This search goes through 12 crystals of four elements, one at a time, until one shows a Debye temperature of 552 K within 10 K. Method: PET-OMAD-S in UPET.

Each candidate and its volume per atom, computed earlier:

| candidate | structure | volume per atom (Å³) |
|---|---|---|
| Ta2NbCN2 | P-6m2 | 10.86 |
| Zr3HfAlN3 | P-6m2 | 13.81 |
| La2Cu2SnPb | P-6m2 | 24.10 |
| TiRuWC | P-6m2 | 12.43 |
| Mg2Zn2TeS3 | P3m1 | 23.02 |
| TiNbAl2Ru4 | P4/mmm | 13.99 |
| Al4Ga2As3N3 | P3m1 | 16.15 |
| ZrVCN | R3m | 10.35 |
| AlTlPN | Pmc2_1 | 18.02 |
| AlB2SbP2 | I-4m2 | 16.31 |
| AlIn4Sb2As3 | R3m | 29.61 |
| Ta2VMoC2 | P3m1 | 12.53 |

Among crystals of four elements, a larger volume per atom has mostly gone with a lower Debye temperature in earlier results, so that guides which candidate to try. A first calculation for Al4Ga2As3N3 gives 340 K. Since the value is too low, ZrVCN is tried next for its smaller volume per atom of 10.35 Å³. It gives 728 K. A straight line through the last two results puts the target at a volume per atom of about 12.98 Å³. Of those left, Ta2VMoC2 comes nearest (12.53 Å³) and gives 422 K. Linear estimate from the last two results: a volume per atom of about 11.60 Å³. Next is Ta2NbCN2 (10.86 Å³), the closest left, with 555 K. That matches the target of 552 K within the tolerance. Search done after four runs.